We now ask which of 11 crystals of space group F-43m has a density of 9.20 g/cm³, within 0.30 g/cm³. The density is calculated with PBEsol in VASP 6.6.1, one candidate at a time.

We already know the mean atomic mass of each crystal, and the table gives these values.

```
candidate   mean atomic mass (u)
HfRuSnPbO6                    70
CsRbPtCl6                     70
ErYInCd                      121
ScZrIr4                      151
LiHfTiBiO6                    54
RbNdMgHg                     114
GdMgFe4                       67
AlInP2                        51
MnGaNiPt                      95
BaNaCeAsO6                    47
KLaSnBiO6                     60
```

To choose among the candidates, we use a trend seen in earlier results for crystals of space group F-43m: those with a higher mean atomic mass mostly show a higher density.

1. We begin with KLaSnBiO6, which gives 6.83 g/cm³.
2. That lies below the target, so we look for a higher mean atomic mass. The choice is MnGaNiPt, whose mean atomic mass is 95 u, and the result is 11.93 g/cm³.
3. We are above the target, and a crystal with a lower mean atomic mass comes next: GdMgFe4, at 67 u. Its result is 7.83 g/cm³.
4. This is too low, so we turn to a crystal with a higher mean atomic mass: HfRuSnPbO6, whose mean atomic mass is 70 u. It gives 9.08 g/cm³.

With this, the target of 9.20 g/cm³ is met, and the search among the crystals ends.